Using PBE in FLEUR, I searched for the strain along [010] under uniaxial stress that gives NbRh (Pmma) a density of states near the Fermi level of 0.997 states/eV per atom, within 0.005 states/eV per atom. Before these calculations, the structures were relaxed with r2SCAN. I could only run the calculations at -2, -1, 0, +1 and +2 %.

At 0 %, the first result is 1.017 states/eV per atom. Too high so far. Since a single run does not fix the direction, I run at +1 % as well and get 1.044 states/eV per atom. From a straight line through the last two points, the target should lie at about -0.7 %. The closest setting I can use is -1 %, and it gives 0.995 states/eV per atom. It meets the target of 0.997 states/eV per atom within the tolerance, so I made no further runs.